# A screen of crystals of 5 elements by Young's modulus

This page records a search among 11 crystals of 5 elements for a Young's modulus of 77 GPa (tolerance 8 GPa). Each candidate was calculated individually with MACE-MPA-0+D3(BJ) as implemented in MACE 0.3.16.

The table below gives, for each candidate, the mean nearest-neighbour distance obtained in earlier calculations.

| candidate | mean nearest-neighbour distance (Å) |
|---|---|
| Y2BiSb3Br2O8 (I4mm) | 2.331 |
| Al2Ga5InSb2P6 (Pm) | 2.401 |
| Ag2HgSiTe3Se (Cm) | 2.530 |
| MgZn5Hg2Te4S4 (P1) | 2.463 |
| ZrHfSiGeO8 (I-4m2) | 1.768 |
| Ga2In2Te2SeS (Cm) | 2.555 |
| CsRbMnHgF6 (P4_2/mmc) | 2.350 |
| SrLi2TaNbO7 (I4mm) | 2.041 |
| Ga9In3TeSe2S9 (P31m) | 2.436 |
| ZrSi2Ge4SnO16 (Cm) | 1.869 |
| Ba4ZrTiSn2O12 (I4/mmm) | 2.215 |

For crystals of 5 elements, earlier results indicate that the Young's modulus is mostly lower where the mean nearest-neighbour distance is larger. The choice of candidates follows this tendency. The first candidate is ZrSi2Ge4SnO16, whose Young's modulus comes out as 319 GPa. To lower the result, a candidate with a larger mean nearest-neighbour distance is needed. Ag2HgSiTe3Se, at 2.530 Å, gives 27 GPa. Linear estimate from the last two results: a mean nearest-neighbour distance of about 2.417 Å. The closest remaining candidate is Al2Ga5InSb2P6, at 2.401 Å. It gives 75 GPa. This is the crystal that was looked for, and the search concludes after three runs.